The search covers 11 crystals that contain strontium. Its aim is an effective electron mass of 0.31 mₑ, within 0.01 mₑ. Each step is one calculation with r2SCAN in VASP. Earlier calculations provide the band gap for all candidates. The table gives them.

| candidate | band gap (eV) |
|---|---|
| BaSrZrTiO6 (P4_2/mmc) | 2.85 |
| Sr3SeS2 (P-3m1) | 2.72 |
| Sr4SeS3 (Pm-3m) | 2.83 |
| SrMg2AsP (P3m1) | 1.72 |
| SrCaO2 (R-3m) | 3.87 |
| Sr6Li2SbAsO12 (R-3) | 3.80 |
| BaSrZrTiO6 (P4/nmm) | 2.86 |
| SrAu2SiS4 (I222) | 1.35 |
| Sr2PbO4 (I4/mmm) | 1.83 |
| Sr2HgB2O6 (R-3m) | 1.91 |
| BaSrHfTiO6 (F-43m) | 2.91 |

The choice of candidate follows a rule for crystals that contain strontium. In earlier results, a larger band gap mostly came with a larger effective electron mass. For BaSrZrTiO6 (P4/nmm), the first candidate, the effective electron mass is 0.65 mₑ. The target is lower. Hence SrMg2AsP is tried, whose band gap is smaller at 1.72 eV. Its value is 0.39 mₑ. The last two results, joined by a straight line, suggest a band gap of about 1.37 eV. Among those left, SrAu2SiS4 (1.35 eV) is closest, and it gives 0.31 mₑ. With this result the search is complete after three runs. This crystal is the answer.